## Screening of crystals that contain rhodium by maximum atomic spin moment

The aim was to find which of 12 crystals that contain rhodium had a maximum atomic spin moment of 2.92 μB, within 0.20 μB. The maximum atomic spin moment was calculated for one candidate at a time with PBE+U in VASP.

Earlier calculations had already given the volume per atom of every candidate. These values are listed below.

| candidate | structure | volume per atom (Å³) |
|---|---|---|
| Gd2Zn2CuRh | Pnma | 19.51 |
| Ba3MnRh2O9 | P6_3/mmc | 14.05 |
| EuRh6Si3Ge | P-6m2 | 15.24 |
| LiNiRhO4 | Imma | 10.79 |
| Eu3Rh8B6 | Fmmm | 14.07 |
| Sr2MnRhO6 | P-3m1 | 12.46 |
| V2RhSbO6 | P1 | 11.80 |
| Gd2CdRh2Sn3 | Cmcm | 23.11 |
| GdAg12Rh | Fm-3c | 19.68 |
| Eu2LuRh2Si3 | Cmcm | 21.26 |
| Gd2Rh5C4 | Fmmm | 13.43 |
| Eu3Fe2Rh6B6 | Fmmm | 13.45 |

Earlier results for crystals that contain rhodium showed that those with a larger volume per atom mostly had a larger maximum atomic spin moment. This guided the choice of candidates. The search began with EuRh6Si3Ge, which gave 6.67 μB. The result was too high. Next came V2RhSbO6, with a smaller volume per atom of 11.80 Å³, which gave 1.90 μB. A linear estimate from the last two results pointed to a volume per atom of about 12.54 Å³. The nearest remaining candidate was Sr2MnRhO6 (12.46 Å³), which gave 3.03 μB. This crystal met the target within the tolerance, so the search ended here.